Which of 12 crystals that contain palladium has a mean nearest-neighbour distance of 2.72 Å, within 0.02 Å? We calculate the mean nearest-neighbour distance one candidate at a time with TPSS in VASP. Below, each candidate is listed with its mean atomic mass, which we already know.

| candidate | structure | mean atomic mass (u) |
|---|---|---|
| Pd4Si3Ge | P2_1/m | 72.8 |
| NiPdSiGe | Pmn2_1 | 66.5 |
| CoNi4PdPt2 | Pmmm | 98.8 |
| PdSn | Pnma | 112.6 |
| MnNiPdPt | Pmmm | 103.8 |
| AuPd | CsCl type | 151.7 |
| Ti2PdPtSi4 | Pm | 63.7 |
| PdTe2 | CdI2 type | 120.5 |
| PdSn | CsCl type | 112.6 |
| Al2Pd | antifluorite | 53.5 |
| Pd2SiGe | Pmc2_1 | 78.4 |
| Cs2PdI2Br4 | I4/mmm | 105.1 |

In earlier results for crystals that contain palladium, mean atomic mass and mean nearest-neighbour distance mostly rise together: a higher mean atomic mass tends to mean a larger mean nearest-neighbour distance. For CoNi4PdPt2, the first candidate, we obtain 2.54 Å. The value falls short, so we look for a higher mean atomic mass. PdTe2 has 120.5 u and gives 2.72 Å. The search stops at PdTe2, which gives 2.72 Å and so meets the target. It took two runs.